At what strain along [100] under uniaxial stress does Sr2RuSnO6 (I4/m) reach a mean nearest-neighbour distance of 2.1368 Å, within 0.0006 Å? I worked it out with MACE-MPA-0 calculations in MACE. The only settings I can do runs at are -3.6, -2.4, -1.2 and 0 %.

I started at 0 % and got 2.1448 Å.
So far the value is too high. We know that stretching a crystal usually moves its atoms apart, so the next setting I tried was −2.4 %. It gave 2.1366 Å.
That is within the tolerance, so I stopped there.
An interpolation between the runs puts the exact value of 2.1368 Å at about −2.34 %.